Target: minimum direct gap of K2PdC2 (P-3m1) equal to 2.17 eV ± 0.01 eV, varying the strain along [0001] under uniaxial stress. Method: HSE06, run in VASP. The geometries were taken from a prior relaxation with PBE. The set of permitted settings is restricted to -1.2, 0, +1.2 and +2.4 %.

Starting at 0 %, the result is 2.27 eV. Too high. With one point the direction is undetermined, so the next run is at +2.4 %: 2.45 eV. From the last two runs a linear estimate gives about -1.3 %, so the next run is at -1.2 %, the nearest setting to it. It returns 2.17 eV. The tolerance is met, and no further runs are needed. The search took three runs.